## Picking a crystal by its formation energy from crystals of space group I4/mmm that contain platinum

Task: among 11 crystals of space group I4/mmm that contain platinum, find one with a formation energy of −0.3711 eV/atom ± 0.0300 eV/atom. Each candidate is calculated separately with PBE in VASP 6.6.1.

Table: volume per atom of each candidate, from earlier calculations.

```
candidate	volume per atom (Å³)
CuPt2O3	11.678
Fe3Pt2	13.484
AlCu2Pt2	13.753
Pt3W	15.502
HfCo2Pt2	15.789
YPt2Si2	17.350
Fe2Pd3Pt2	14.565
Pt2Si	15.794
Fe2Cu3Pt2	13.161
Pd2Pt	15.372
PtBi2	25.720
```

In earlier results for crystals of space group I4/mmm that contain platinum, volumes per atom and formation energies mostly move in opposite directions: a larger volume per atom, a lower formation energy. The selection follows this trend.

The calculation for Pd2Pt, the first candidate, yields −0.0136 eV/atom. Too high, so next comes a crystal with a larger volume per atom: YPt2Si2, at 17.350 Å³. It gives −1.0310 eV/atom. Linear estimate: volume per atom ≈ 16.067 Å³. Closest remaining candidate: Pt2Si, at 15.794 Å³. Result: −0.7176 eV/atom. The result is below the target. We move to a smaller volume per atom and take Pt3W (15.502 Å³), which gives −0.2500 eV/atom. Above the target. Next is HfCo2Pt2, whose volume per atom is larger at 15.789 Å³, with a result of −0.3763 eV/atom. The crystal fits the target −0.3711 eV/atom. The search is finished.